Calculations with UPET 0.3.1, using PET-OMat-S+D3(BJ), are employed to determine the biaxial strain in the (0001) plane at which the in-plane stress of WMoSe2S2 (P3m1) equals 1.3 GPa to within 0.2 GPa. Calculations are, however, available only at -1, -0.5, +0.5 and +1 %, so the answer must be drawn from these settings alone.

A first calculation at +1 % produces 2.4 GPa. It is known that more stretching needs more tensile stress. As the result obtained so far is too high, the search moves accordingly to -0.5 %, where the value is -1.2 GPa.

Taking the last two results to lie on a straight line gives an estimate of about +0.54 %, and the run is made at the nearest available setting, +0.5 %. It gives 1.2 GPa. The result lies within the tolerance, so no further runs are needed.